## Matching a desired effective hole mass across crystals that contain tellurium

The question here is which of 9 crystals that contain tellurium has an effective hole mass of 0.47 mₑ, within 0.01 mₑ, with the effective hole mass calculated for one candidate at a time at the RPBE level in GPAW. The geometries entering these calculations stem from an earlier relaxation with PBEsol. The table below lists the minimum direct gap of each candidate, taken from earlier calculations.

```
candidate     structure  minimum direct gap (eV)
CdPbTe2             R3m                      1.5
Mg2Pb4TeSe4S       Amm2                      0.8
Cd4HgTe5            I-4                      0.6
HfTeO4             Cmmm                      1.8
ZnBeTeSe           P3m1                      1.3
Ge2Pb4TeSe4S       Amm2                      0.6
Zn4TeS3            P3m1                      0.5
Zn3Te2Se           P3m1                      0.9
ZnCd2Te3         Cmc2_1                      1.0
```

For crystals that contain tellurium, earlier results show that the minimum direct gap and the effective hole mass mostly rise together, with a larger minimum direct gap usually coinciding with a larger effective hole mass, and the search made use of this.

The first candidate is ZnCd2Te3, whose effective hole mass comes out as 0.22 mₑ. Since the target is undershot, the next candidate is ZnBeTeSe, whose minimum direct gap is larger at 1.3 eV, and it returns 0.31 mₑ. Joining the last two results by a straight line suggests a minimum direct gap near 1.8 eV. The nearest remaining candidate is HfTeO4, with 1.8 eV, for which the result is 2.81 mₑ. The value lies above the target, which points to a candidate whose minimum direct gap is smaller. For CdPbTe2, with 1.5 eV, the result is 0.47 mₑ. The crystal thus satisfies the requirement, and the search concluded after four runs.